## Target band gap in crystals of three elements

The question is which of 8 crystals of three elements has a band gap of 3.148 eV, within 0.100 eV. The band gap is calculated with rev-vdW-DF2+U in VASP 6.6.1, one candidate after the other. Structure relaxation was done with PBE prior to the calculations listed here.

Known mean atomic mass of each candidate:

| candidate | mean atomic mass (u) |
|---|---|
| TaV3O8 (Cmmm) | 38.48 |
| Zr3TiO8 (Amm2) | 37.46 |
| Zr3HfO8 (Amm2) | 48.35 |
| Ni3SO6 (R3) | 30.41 |
| RbNiCl3 (P6_3/mmc) | 50.10 |
| NbV3O8 (Cmmm) | 31.14 |
| TiV3O8 (Cmmm) | 27.39 |
| Zr3GeO8 (Amm2) | 39.52 |

Earlier results for crystals of three elements show that those with a higher mean atomic mass mostly have a larger band gap. This guides the choice. First candidate: Ni3SO6. Result: 1.699 eV. The result is below the target. Next is TaV3O8, whose mean atomic mass is higher, at 38.48 u. It gives 0.000 eV. Against the rule of thumb, TaV3O8 moved away from the target. Other factors than mean atomic mass matter too. We go on. Since the value is too low, the next candidate is RbNiCl3, with a higher mean atomic mass of 50.10 u. Its result is 3.086 eV. This is the crystal the search looked for.